Calculations with HSE03 in VASP 6.6.1, one candidate at a time, are used to find which of 13 crystals that contain titanium has a minimum direct gap of 2.5 eV, within 0.1 eV. A relaxation with PBEsol preceded these calculations and provided the crystal structures.

To guide the search, we use the mean atomic mass of each candidate, which is already available:

```json
[
  {"candidate": "BaTiAl2O6", "structure": "P2_1/m", "mean atomic mass (u)": 33.52},
  {"candidate": "TiO2", "structure": "P3_221", "mean atomic mass (u)": 26.62},
  {"candidate": "ZrTiO4", "structure": "Cmmm", "mean atomic mass (u)": 33.85},
  {"candidate": "Ti2GaTlS6", "structure": "Pmm2", "mean atomic mass (u)": 56.22},
  {"candidate": "SrTiO3", "structure": "Imma", "mean atomic mass (u)": 36.70},
  {"candidate": "TiAg4S4", "structure": "I-42m", "mean atomic mass (u)": 67.51},
  {"candidate": "Ba2TiSnO6", "structure": "Fm-3m", "mean atomic mass (u)": 53.72},
  {"candidate": "TiO2", "structure": "Pbca", "mean atomic mass (u)": 26.62},
  {"candidate": "HfTiSe4", "structure": "Pc", "mean atomic mass (u)": 90.37},
  {"candidate": "CaTi2PbO6", "structure": "P4/mmm", "mean atomic mass (u)": 43.90},
  {"candidate": "BaTiO3", "structure": "Amm2", "mean atomic mass (u)": 46.64},
  {"candidate": "KHfTiBiO6", "structure": "F-43m", "mean atomic mass (u)": 57.04},
  {"candidate": "SrTiGaIr", "structure": "F-43m", "mean atomic mass (u)": 99.36}
]
```

Earlier calculations on crystals that contain titanium show that the minimum direct gap mostly decreases as the mean atomic mass increases. This rule, which we apply only to crystals that contain titanium, guides the choice.

Starting with Ba2TiSnO6, we find a minimum direct gap of 4.3 eV. Too high. We therefore choose HfTiSe4, whose mean atomic mass is higher (90.37 u), and find 1.0 eV. Drawing a straight line through the last two points, we expect the target near a mean atomic mass of 73.71 u. The closest remaining candidate is TiAg4S4, at 67.51 u, which yields 2.4 eV. That matches the target of 2.5 eV, and the search is complete.